**Picking one of the crystals that contain fluorine by its band gap**

The goal is a band gap of 1.49 eV, within 0.20 eV. The candidates are 12 crystals that contain fluorine. We calculate them one after the other with G0W0@PBE, using VASP 6.6.1. Structure relaxation was a separate step. It used another method, PBEsol. We already know the mean atomic mass of all candidates. The table gives it.

| candidate | mean atomic mass (u) |
|---|---|
| SrCd3F8 (Pm-3m) | 48.07 |
| MgF2 (rutile) | 20.77 |
| CaIF (P4/nmm) | 61.99 |
| CaLiF3 (cubic perovskite) | 20.80 |
| NaF (rock salt) | 20.99 |
| LiF (wurtzite) | 12.97 |
| SrClF (P4/nmm) | 47.36 |
| Rb2ZrF6 (P-3m1) | 41.79 |
| CsKSnF6 (P3m1) | 44.97 |
| CsF (rock salt) | 75.95 |
| BaCdAsF (P4/nmm) | 85.92 |
| RbLiMgF4 (P4/mmm) | 27.53 |

We use a trend from earlier results. In crystals that contain fluorine, a higher mean atomic mass usually comes with a smaller band gap.

Candidate 1 is Rb2ZrF6. We get a band gap of 10.97 eV. The value is above the target. So the next crystal should have a higher mean atomic mass. BaCdAsF has 85.92 u, and it gives 1.57 eV. So this crystal is the one we wanted. We stop.